We have 17 crystals of space group R3m. We want one with a density of 8.908 g/cm³, give or take 0.300 g/cm³. Each candidate is calculated separately with MACE-MPA-0 in MACE.

We already know the mean atomic mass of each candidate. They are shown in the table below.

```
candidate	mean atomic mass (u)
HfSnO3	69
CdSnO3	56
BaHfO2	87
YAlO3	33
HfTaVC2	87
Al4As2PN	38
SiGe7Sn2	77
Co2Ni3Cu2	60
GaInAsN	68
TiWCN	64
Sc2Ga2InN5	41
Sc2CdO4	38
Zn4CdHg3Se8	100
Si7Ge	34
MoSiC2	37
TiWC	81
TiCrSiC	35
```

The mean atomic mass is a good guide here. For crystals of space group R3m, earlier results show that a higher mean atomic mass mostly means a higher density. We choose candidates with this in mind. First we calculate TiWCN. The result is 10.743 g/cm³. The result is above what we want. We turn to Sc2Ga2InN5, which has a lower mean atomic mass of 41 u. Its calculation gives 6.207 g/cm³. A linear estimate from the last two results places the target near a mean atomic mass of 55 u. The closest remaining candidate is CdSnO3, at 56 u, giving 6.660 g/cm³. The result is below what we want. We turn to Co2Ni3Cu2, which has a higher mean atomic mass of 60 u. Its calculation gives 8.928 g/cm³. This crystal fits. The search is over.